At which biaxial strain in the (001) plane does the mean nearest-neighbour distance of InPt3 (Cu3Au type) come to 2.854 Å, within 0.002 Å? Calculations with MACE-MPA-0 in MACE 0.3.16 give the answer. Calculations are available only at the following settings: -1.5, -1, -0.5 and 0 %.

At 0 %, the first run gives 2.868 Å. At this point the result is too high. It is known that stretching a crystal usually moves its atoms apart. The search therefore continues with -0.5 %, and the value becomes 2.854 Å. Since this is within the tolerance, the search is complete.